### Adjusting the biaxial strain in the (0001) plane to set the mean nearest-neighbour distance of Bi2Te3 (R-3m)

For Bi2Te3 (R-3m), the question is which biaxial strain in the (0001) plane brings the mean nearest-neighbour distance to 3.1289 Å, within 0.0020 Å. Runs with PBE+D3(BJ) in CP2K settle it. We are restricted to the settings -1.2, 0, +1.2 and +2.4 %, since these are the only ones for which calculations can be run.

We begin at −1.2 % and obtain 3.1064 Å. It helps here to recall that stretching a crystal usually moves its atoms apart. The value obtained so far is too low, so the next run uses 0 %, on the side this indicates, and yields 3.1170 Å. The last two runs, joined by a straight line, point to roughly +1.3 %. At +1.2 %, the nearest available setting, the result is 3.1278 Å. This lies within the tolerance of the target, so the search ends after three runs.